This search asks at which pressure the mean nearest-neighbour distance of ZrZnAgC2 (I-4m2) reaches 2.118 Å, within 0.002 Å. PBE calculations in the unnamed code answer it. For this question, the data set offers runs at 0, 1.5, 3 and 6 GPa and nowhere else.

The search begins at 6 GPa, which gives 2.084 Å. The value so far is too low. Since pressure usually brings the atoms closer together, the search moves to 3 GPa, which gives 2.105 Å. From a linear estimate through the last two points, the target lies near 1.1 GPa. We take 1.5 GPa, the nearest setting, and get 2.117 Å. This value falls within the tolerance of the target, so the search ends here after three runs.